The aim was to find the biaxial strain in its plane that brings the mean nearest-neighbour distance of NbMo2Se3S3 (single layer) to 2.483 Å, within 0.001 Å. The calculations used GFN1-xTB in tblite 0.8.0. Only the settings 0, +0.5, +1 and +2 % can be computed.

The starting point was 0 %, which gave 2.476 Å. So far the result is too low. It is known that stretching a crystal usually moves its atoms apart. The search therefore moves to +0.5 %. There the value is 2.479 Å. From the last two runs, a linear estimate puts the target at about +1.17 %. The run at the nearest setting, +1 %, yielded 2.483 Å. This meets the tolerance. In total, the search required three runs.